I want the biaxial strain in the (010) plane at which Al2InN3 (Cm) has a minimum direct gap of 1.57 eV, to within 0.03 eV. The runs are PBE calculations in VASP. Runs are possible at -2.4, -1.2, 0, +1.2 and +2.4 % only, so I have to work with those points.

At 0 % the first run gives 1.76 eV. Too high, and the direction is unknown after one run. Second run at +1.2 %: 1.57 eV. That is inside the tolerance, and I need no further runs.